This search looks for an ionisation energy of 5.6 eV, within 0.1 eV, among 12 films with (11-20) faces, calculating one candidate at a time with AM05 in SIESTA. Structures come from a prior relaxation with PBEsol. For each candidate, the band gap from earlier calculations is as follows:

| candidate | crystal structure | film | band gap (eV) |
|---|---|---|---|
| AlGaB2N4(11-20) | P3m1 | 7.2 Å | 2.27 |
| Al2O3(11-20) | R3m | 9.0 Å | 3.34 |
| SrZn2Sb2(11-20) | P-3m1 | 9.0 Å | 0.92 |
| K5Br2Cl3(11-20) | R-3m | 4.5 Å | 5.04 |
| AlGa2In2As5(11-20) | R3m | 4.1 Å | 1.73 |
| InAgGe2O6(11-20) | R-3 | 7.8 Å | 1.04 |
| LuYO3(11-20) | P6_3/mmc | 3.6 Å | 3.43 |
| Ge3TeSeS(11-20) | P3m1 | 4.0 Å | 1.09 |
| YInTeSe(11-20) | R3m | 8.4 Å | 0.86 |
| Al2GaIn2As5(11-20) | R3m | 4.1 Å | 1.78 |
| In2AsN(11-20) | P3m1 | 5.8 Å | 0.44 |
| ZnHgS2(11-20) | P3m1 | 7.9 Å | 1.85 |

Within films with (11-20) faces, earlier results indicate that the ionisation energy is mostly higher where the band gap is larger. This guides which candidate comes next.

For SrZn2Sb2(11-20), the first candidate, the ionisation energy comes out as 3.5 eV.

Since the result lies below the target, LuYO3(11-20) comes next, with a larger band gap of 3.43 eV. Its value is 4.9 eV.

By a linear estimate from the last two results, the target lies near a band gap of 4.68 eV. The closest candidate left is K5Br2Cl3(11-20) (5.04 eV), which yields 5.6 eV.

With this result, the crystal sought is found after three runs.